**Crystals of space group R3 with a prescribed minimum direct gap**

Among 10 crystals of space group R3, we look for one with a minimum direct gap of 1.47 eV, to within 0.10 eV. Candidates are calculated one after another with PBEsol in CP2K. For each candidate, the mean nearest-neighbour distance is already available from previous calculations:

| candidate | mean nearest-neighbour distance (Å) |
|---|---|
| WSi3Pb3O12 | 1.7856 |
| WGe3Pb3O12 | 1.8719 |
| ZnCdSi2S6 | 2.2879 |
| GaIn3O6 | 2.0598 |
| AlIn3O6 | 2.0072 |
| Ge7Te6Se | 2.7909 |
| Mg2HfTiO6 | 1.9675 |
| WSn3Pb3O12 | 2.0766 |
| Si5GeSnC5 | 1.9558 |
| La5AlO9 | 2.1784 |

Within crystals of space group R3, earlier results show that candidates with a larger mean nearest-neighbour distance mostly have a smaller minimum direct gap. The next candidate is chosen accordingly.

The search begins with Ge7Te6Se, which gives 0.33 eV.

Since the value is below the target, we move to a smaller mean nearest-neighbour distance and take ZnCdSi2S6, whose mean nearest-neighbour distance is 2.2879 Å. The result is 1.51 eV.

The tolerance is met, and the search ends with this crystal.